# The biaxial strain in its plane at which W2MoTe2Se3S (single layer) attains a given minimum direct gap

At what biaxial strain in its plane does the minimum direct gap of W2MoTe2Se3S (single layer) come to 1.56 eV, within 0.01 eV? This is settled by calculations with SCAN in GPAW. All structures used here had previously been relaxed with PBE. Calculations are available only at -1.5, -0.75, 0 and +1.5 %.

The initial run at 0 % yields 1.44 eV. The value is too low, but one run cannot show the direction. A second run at +1.5 % gives 1.29 eV.

A linear estimate from the last two runs puts the target near −1.20 %. The closest setting available is −1.5 %, which gives 1.56 eV. This is close enough to the target, and three runs suffice.